The volume per atom of crystals that contain gallium: looking for a match

Among 14 crystals that contain gallium, we are looking for one whose volume per atom is 26.85 Å³, to within 0.80 Å³. Each candidate is calculated in turn with optB88-vdW in SIESTA 5.4.2. We already know the mean atomic mass of all candidates, as the following table shows.

```
candidate	mean atomic mass (u)
AlGaInSb3 (P3m1)	96.13
Zr2GaC (P6_3/mmc)	66.05
Ga3InSeS3 (P3m1)	62.39
GaBPN (P3m1)	31.38
GaIn3N4 (P3m1)	58.78
GaInTeSe2 (Cm)	94.02
GaBAsP (R3m)	46.61
Ga2BiBr (P-6m2)	107.08
GaInAs2 (P3m1)	83.60
LuGa2Ni2C (I4/mmm)	73.97
Sc2GaInO6 (R3)	37.04
NbGa3 (I4/mmm)	75.52
GaInAsP (Pmn2_1)	72.61
AlGaInN3 (C2/m)	42.26
```

Earlier results for crystals that contain gallium show that those with a higher mean atomic mass mostly have a larger volume per atom as well. We use this to guide the choice among the candidates.

1. We begin with Zr2GaC, which gives 17.19 Å³.
2. Too low. The next candidate should have a higher mean atomic mass, so we pick AlGaInSb3, with 96.13 u, and get 32.61 Å³.
3. From a straight line through the previous two results, the target should sit at a mean atomic mass near 84.89 u. The best match left is GaInAs2, whose mean atomic mass is 83.60 u, and it gives 26.95 Å³.

That makes this crystal the one we wanted, and the search is done.